**Crystals of the Cu3Au type: search by volume per atom**

This search goes through 12 crystals of the Cu3Au type until one reaches a volume per atom of 17.55 Å³ within 0.80 Å³. Calculations use r2SCAN in the unnamed code, one candidate at a time. Known values of the mean atomic mass for the candidates:

```
candidate,mean atomic mass (u)
InSb3,120.03
Mo3Si,78.98
Sc3F,38.47
ZrH3,23.56
Pt3Pb,198.11
TiC3,20.98
CaPb3,165.42
SiS3,31.07
AlNi3,50.77
Pd3Os,127.37
CoRu3,90.54
AlCo3,50.95
```

The choice of candidate follows a trend seen in earlier results for crystals of the Cu3Au type: a higher mean atomic mass mostly comes with a larger volume per atom.

1. We start with AlNi3. Its volume per atom comes out as 10.96 Å³.
2. The result is below the target. We move to a higher mean atomic mass and try CoRu3 (90.54 u), which gives 12.71 Å³.
3. Since the value is too low, we choose Pd3Os, whose mean atomic mass is higher at 127.37 u. The result is 14.56 Å³.
4. A straight line through the two latest results suggests a mean atomic mass of about 186.90 u. The next run is for Pt3Pb, at 198.11 u, and gives 17.15 Å³.

With this result, the sought crystal is found and the search is complete.